### Single layers that contain phosphorus: screening for a given in-plane Young's modulus

The question is which of 8 single layers that contain phosphorus has an in-plane Young's modulus of 56 N/m, within 6 N/m. I calculated candidates one at a time using PBE in VASP.

The mean nearest-neighbour distance of each candidate is already known from earlier calculations, and I list it in the table below.

| candidate | mean nearest-neighbour distance (Å) |
|---|---|
| B4PN3 | 1.5178 |
| InBiPCl | 2.7811 |
| InBiPBr | 2.8495 |
| ZnAlGaP2I2 | 2.4081 |
| P | 2.2211 |
| B2PN | 1.5636 |
| ZnGa2P2I2 | 2.4365 |
| BP | 1.8546 |

The choice follows a trend seen earlier among single layers that contain phosphorus, where a larger mean nearest-neighbour distance mostly goes with a lower in-plane Young's modulus.

1. The search starts at B2PN, whose in-plane Young's modulus is 176 N/m.
2. That is too high, so next is a crystal with a larger mean nearest-neighbour distance: ZnAlGaP2I2, with 2.4081 Å. It gives 20 N/m.
3. A straight line through the last two results puts the target at a mean nearest-neighbour distance of about 2.2132 Å. The nearest candidate left is P (2.2211 Å), and it gives 52 N/m.

This crystal fits the target within the tolerance, and I stopped the search after three runs.